### Matching a target Debye temperature within a set of crystals of three elements

The task is to find, among 15 crystals of three elements, a crystal with a Debye temperature of 909 K, within 20 K. Each candidate is calculated in turn with SevenNet-l3i5+D3(BJ) in SevenNet 0.13.0. For every candidate, the mean atomic mass is already known and listed here.

| candidate | structure | mean atomic mass (u) |
|---|---|---|
| Na2PbO2 | P2_12_12_1 | 57 |
| Na5Cl4F | I4/mmm | 28 |
| YScO3 | Pnma | 36 |
| ScInO3 | R3m | 42 |
| Sc4GeO8 | C2/m | 29 |
| Al5GaN6 | R3 | 24 |
| Na3AsSe3 | R3c | 54 |
| YSc4N5 | R-3m | 34 |
| ScAuO2 | R-3m | 68 |
| Mg4CdO5 | Immm | 29 |
| SrMg3O4 | Pm-3m | 28 |
| Ti2Si3C5 | R3m | 24 |
| MgSiO3 | R3c | 20 |
| AlInP2 | I-42d | 51 |
| Sc4GaN5 | R-3m | 32 |

We let earlier results for crystals of three elements guide the choice. In those, the ones with a higher mean atomic mass mostly have a lower Debye temperature.

Our first calculation is for Sc4GeO8, and it gives a Debye temperature of 516 K.

Since the result is below the target, we pick a crystal with a lower mean atomic mass, namely MgSiO3 (20 u). It gives 913 K.

This is close enough, so the search ends with this crystal after two runs.